This example shows how to search 9 crystals that contain calcium for a band gap of 3.59 eV, to within 0.20 eV, by calculating the band gap of one candidate at a time with PBE+D3 in GPAW 26.7.0. These calculations start from crystal structures that had been relaxed with another method, namely r2SCAN. For every candidate we already know the mean atomic mass, as shown in the following table.

```
candidate   structure  mean atomic mass (u)
Ca3LaGe8        P-4m2                  70.0
CaCO3            R-3c                  20.0
CaAg             Cmcm                  74.0
CaSiO3           R-3c                  23.2
CaGeO3           R-3c                  32.1
CaMg2CdSe4         Cm                  64.6
KCaI3          P4/mbm                  92.0
CaBe2Ge2       P4/nmm                  40.7
Ca3LaPb8        P-4m2                 159.7
```

In earlier results for crystals that contain calcium, the mean atomic mass and the band gap mostly move in opposite directions, with a higher mean atomic mass going with a smaller band gap. This tells us which candidate to pick.

Our first calculation is for CaAg, and it gives 0.00 eV.

The result is below the target, so the next candidate should have a lower mean atomic mass. We choose CaCO3, with 20.0 u, and get 5.13 eV.

The last two results define a straight line that reaches the target at a mean atomic mass of about 36.2 u. CaGeO3, with 32.1 u, is the closest of the remaining crystals, and it gives 3.04 eV.

Using a linear estimate from the last two results, the target should lie at a mean atomic mass of about 28.9 u. The nearest candidate left is CaSiO3, at 23.2 u, which gives 3.78 eV.

This lies within the tolerance, so we have found our crystal after four runs.